In this part we want to find which of 12 crystals of space group Cm has a Young's modulus of 190.83 GPa, within 10.00 GPa. The Young's modulus is calculated for one candidate at a time with PET-OMat-S in UPET.

Earlier calculations give us the volume per atom of each candidate, listed in the following table.

```
candidate    volume per atom (Å³)
Ta5NbW6                     17.10
InAgSn                      24.04
Al2GaAs2P                   22.65
Nb2AsP                      17.01
Hf5P2CN2                    14.45
Ta2W4C3N3                   10.69
AlIn4Sb5                    35.16
Ag4TeSeS4                   20.28
AlGa2In2P5                  22.91
Al3In3As4P2                 25.37
Al6NiPt3Ru2                 13.81
W3Si4Ge2                    14.23
```

Previous results for crystals of space group Cm suggest that the volume per atom and the Young's modulus tend to move in opposite directions: a larger volume per atom mostly means a lower Young's modulus. We let this guide our choice.

We started with Al3In3As4P2, which gives 84.76 GPa.

The value is below the target, so we picked Ag4TeSeS4, which has a smaller volume per atom (20.28 Å³). Its result is 46.97 GPa.

With Ag4TeSeS4 the value moved the wrong way, even though the rule of thumb said otherwise. The volume per atom alone does not settle it, so we went on. Since the value falls short of the target, Hf5P2CN2 comes next, with a smaller volume per atom of 14.45 Å³. It gives 258.69 GPa.

A linear estimate based on the last two results gives a volume per atom of about 16.32 Å³. Of the remaining crystals, Nb2AsP is closest at 17.01 Å³, and its result is 244.65 GPa.

Since this is too high, the next candidate should have a larger volume per atom. We chose Ta5NbW6 (17.10 Å³) and got 193.36 GPa.

So this is the crystal we were looking for.